Strain along [1-100] under uniaxial stress needed for a chosen minimum direct gap in Si3N4 (P6_3/m)

This search uses revTPSS in VASP to find out at which strain along [1-100] under uniaxial stress the minimum direct gap of Si3N4 (P6_3/m) comes to 4.596 eV, within 0.006 eV. Structure relaxation was done separately, with PBEsol, ahead of the calculations reported here. Runs can be done only at -2.4, -1.2, 0, +1.2 and +2.4 %, and at no other settings.

The search opens with a run at +2.4 %. The result is 4.658 eV. Run one used an extreme setting, and its value was too high. That leaves settings on one side only, and 0 % comes next, giving 4.611 eV. Using a straight line through the two latest runs, the estimate is about −0.8 %. The nearest setting available is −1.2 %. Result: 4.580 eV. Between −1.2 % and 0 %, two adjacent settings, the result passes 4.596 eV, yet neither one lands within tolerance. The nearest is 0 %, giving 4.611 eV. A linear estimate places the crossing near −0.6 %.